A search is made among 10 crystals that contain lithium for a density of 3.536 g/cm³, within 0.200 g/cm³. One candidate at a time is calculated, with PBEsol in SIESTA.

The mean atomic mass of each candidate is already known and is listed below.

```
candidate   structure  mean atomic mass (u)
CsRbLi4Br6       C2/m                    60
LiRuSn4        I4/mcm                    97
Li2AgN         P4/mmm                    34
CsLi2Sb       Heusler                    67
LiZnSb         P6_3mc                    65
LiGaO2         Pna2_1                    27
Na4LiH5        I4/mmm                    10
LiMg7           P-6m2                    22
CaLi        CsCl type                    24
LiLaAg4Ge4       P4mm                    87
```

Previous results for crystals that contain lithium indicate that a higher mean atomic mass mostly comes with a higher density. Candidates were chosen with this in mind.

The search starts with CsLi2Sb, for which a density of 4.070 g/cm³ is obtained. The result is too high, so a crystal with a lower mean atomic mass is taken next: LiZnSb, with 65 u. It gives 5.414 g/cm³. Against the rule of thumb, LiZnSb moved the result away from the target. Clearly the mean atomic mass is not the only factor, and the search goes on. To bring the result down, Li2AgN is calculated next, with a lower mean atomic mass of 34 u. It gives 3.539 g/cm³. This crystal meets the target. The search was completed in three runs.